We calculate the maximum zone-centre phonon frequency without LO shift of 12 crystals of the WC type one after another, with SevenNet-0 in SevenNet, until one lands within 3.00 cm⁻¹ of 185.41 cm⁻¹. The mean atomic mass of each candidate, known beforehand, appears below.

<table>
<tr><th>candidate</th><th>mean atomic mass (u)</th></tr>
<tr><td>HfS</td><td>105.3</td></tr>
<tr><td>AlAg</td><td>67.4</td></tr>
<tr><td>HfTe</td><td>153.0</td></tr>
<tr><td>FePd</td><td>81.1</td></tr>
<tr><td>HfSe</td><td>128.7</td></tr>
<tr><td>NbN</td><td>53.5</td></tr>
<tr><td>CoW</td><td>121.4</td></tr>
<tr><td>WP</td><td>107.4</td></tr>
<tr><td>AgPt</td><td>151.5</td></tr>
<tr><td>AgPd</td><td>107.1</td></tr>
<tr><td>NiPd</td><td>82.6</td></tr>
<tr><td>RuW</td><td>142.5</td></tr>
</table>

Among crystals of the WC type, earlier results show that a higher mean atomic mass mostly goes with a lower maximum zone-centre phonon frequency without LO shift. This guides the choice.

The first candidate is HfTe, with a maximum zone-centre phonon frequency without LO shift of 168.69 cm⁻¹.

That is too low, so the next candidate has a lower mean atomic mass: AgPt, at 151.5 u. It gives 185.59 cm⁻¹.

The result matches the target of 185.41 cm⁻¹ within the tolerance. This is the crystal the search looks for.